### Screening of crystals that contain titanium by longitudinal speed of sound

Among 13 crystals that contain titanium, a crystal with a longitudinal speed of sound of 6.7 km/s, to within 0.2 km/s, was sought. Candidates were calculated one after another with PET-MAD-S 1.6, using UPET 0.3.1.

Values of the volume per atom for each candidate were available from earlier calculations and are listed in the following table.

```
candidate    structure  volume per atom (Å³)
TiRe3Te4S4         R3m                21.867
Ti4NbRuC3N3         Pm                10.133
HfTi2CN2          Immm                10.526
Zr2TiNbN4        P-6m2                11.063
TiV               Pmmn                15.110
TiTa2W2C5       I4/mmm                10.601
TiTaAlRh          P4mm                15.552
TiVSi4            Amm2                13.353
TiWSn4            Fdd2                21.225
Ti4Al3          P6/mmm                16.236
HfTiN2           P-6m2                10.515
HfTi3C4         P4/mmm                10.846
Ti3Nb2Al11        P4mm                15.845
```

For crystals that contain titanium, previous results indicated that the volume per atom and the longitudinal speed of sound mostly moved in opposite directions, those with a larger volume per atom having a lower longitudinal speed of sound. This informed the selection. The search began with TiTaAlRh, which gave a longitudinal speed of sound of 5.0 km/s. As the value fell short of the target, the next candidate was Zr2TiNbN4, whose volume per atom was smaller at 11.063 Å³. The result was 8.2 km/s. A straight line through the last two results put the target at a volume per atom of about 13.167 Å³. Of the candidates left, TiVSi4 came nearest, at 13.353 Å³, and it gave 7.9 km/s. The value lay above the target, so the search moved to a larger volume per atom. For TiV, with 15.110 Å³, the calculation gave 5.6 km/s. The search ended without a match. The results so far, together with the rule that guided the search, placed the volume per atom of the wanted crystal between 13.353 Å³ and 15.110 Å³, but none of the untried candidates had a volume per atom in that range. The closest result was that of TiV, at 5.6 km/s.